## Screening crystals of space group R3 by minimum optical phonon frequency

I looked for a crystal among 11 crystals of space group R3 with a minimum optical phonon frequency of 60.54 cm⁻¹ within 4.00 cm⁻¹, calculating one candidate at a time with SevenNet-0 in SevenNet. Below is the volume per atom of each candidate, taken from earlier calculations.

| candidate | volume per atom (Å³) |
|---|---|
| LuScAlInO6 | 12.835 |
| ZnPdPb2O6 | 13.055 |
| TaWMoP3 | 14.955 |
| AlGaIn2Se6 | 24.204 |
| NaH6SeO6F | 9.066 |
| Sc3InO6 | 12.296 |
| La5YO9 | 16.157 |
| YScAl2O6 | 10.309 |
| CsNaPb2F6 | 20.753 |
| MgHfCdGeO6 | 11.392 |
| MgZnSn2O6 | 11.828 |

For crystals of space group R3, earlier results show a lower minimum optical phonon frequency mostly in those with a larger volume per atom. The search follows this.

First candidate: AlGaIn2Se6, giving 33.80 cm⁻¹. The value is too low, so a smaller volume per atom is needed. CsNaPb2F6, at 20.753 Å³, gives 44.55 cm⁻¹. The last two results give a linear estimate of about 15.620 Å³ for the volume per atom. Among the remaining candidates, La5YO9 is nearest at 16.157 Å³. It gives 62.36 cm⁻¹. So this crystal is the one that was wanted, and no further candidates need to be checked.